Calculations with r2SCAN in VASP are used to determine the strain along [100] under uniaxial stress at which the mean nearest-neighbour distance of YbSi (Cmcm) equals 2.7333 Å, within a tolerance of 0.0006 Å. Runs are available at -0.8, 0, +0.8 and +1.6 % and at no other settings.

A first calculation is made at +0.8 %. The result is 2.7420 Å.
It is known that stretching a crystal usually moves its atoms apart. With the present value too high, the search therefore continues with 0 %, and the result is 2.7381 Å.
The last two runs suggest, by a linear estimate, a setting of about -0.98 %. The closest one available is -0.8 %, and it yields 2.7336 Å.
Since this is within the tolerance, the search is complete.